The density of Ba2ScNbO6 (P4/mmm) as a function of biaxial strain in the (001) plane: locating the target

This part of the work searches over biaxial strain in the (001) plane for Ba2ScNbO6 (P4/mmm) until its density matches 5.96 g/cm³ to within 0.01 g/cm³, using PET-OMat-S calculations in UPET 0.3.1. We can carry out the calculations at -3, -2, -1 and 0 %, and at no other settings.

At -3 %, the starting point, the result is 6.04 g/cm³.

So far the result is too high. Since stretching a crystal usually lowers its density, we moved to -2 % next, and that gave 5.97 g/cm³.

This meets the target of 5.96 g/cm³ within the tolerance, and the search is finished.